To identify which of 14 crystals of space group P4/mmm has a transverse speed of sound of 2.47 km/s, within 0.09 km/s, candidates are calculated singly with MACE-MPA-0 in MACE.

The table below gives the known mean atomic mass of each candidate.

<table>
<tr><th>candidate</th><th>mean atomic mass (u)</th></tr>
<tr><td>ZrNbRu2</td><td>96.6</td></tr>
<tr><td>NbGaPb2O6</td><td>67.3</td></tr>
<tr><td>Ba2NbAlO6</td><td>49.1</td></tr>
<tr><td>MnNi6Pd5</td><td>78.3</td></tr>
<tr><td>Ba2Hf3PbO9</td><td>77.4</td></tr>
<tr><td>MnFeNi6</td><td>57.9</td></tr>
<tr><td>Ba2LuTaO6</td><td>72.7</td></tr>
<tr><td>LaAl2SbO6</td><td>41.1</td></tr>
<tr><td>RbHf2InO6</td><td>65.3</td></tr>
<tr><td>NaGa6Pd</td><td>68.5</td></tr>
<tr><td>TiNiSi4</td><td>36.5</td></tr>
<tr><td>CuRu</td><td>82.3</td></tr>
<tr><td>SrSn2PbO6</td><td>62.8</td></tr>
<tr><td>TiAlPt2</td><td>116.3</td></tr>
</table>

In earlier results for crystals of space group P4/mmm, the transverse speed of sound is mostly lower when the mean atomic mass is higher. This relation is used to select the next candidate. The calculation for TiNiSi4, chosen first, gives a transverse speed of sound of 4.18 km/s. With the result too high, the search turns to a higher mean atomic mass. MnNi6Pd5, with 78.3 u, gives 2.60 km/s. A straight line through the last two results puts the target at a mean atomic mass of about 81.7 u. Of the remaining candidates, CuRu comes nearest (82.3 u) and gives 2.40 km/s. The result agrees with the target of 2.47 km/s within the tolerance. The search ends with this crystal.